To find at which biaxial strain in its plane the work function of TaMoS4 (single layer) comes to 6.07 eV, within 0.01 eV, we ran calculations with PBEsol in Quantum ESPRESSO. Only the settings 0, +1.5, +3 and +4.5 % can be used for the calculations.

The first run, at 0 %, gives 5.98 eV. The starting setting sat at the edge of what is available, and the value it produced is too low. That leaves only settings on one side. Running +3 % next gives 6.07 eV. This meets the tolerance, and no further runs are needed.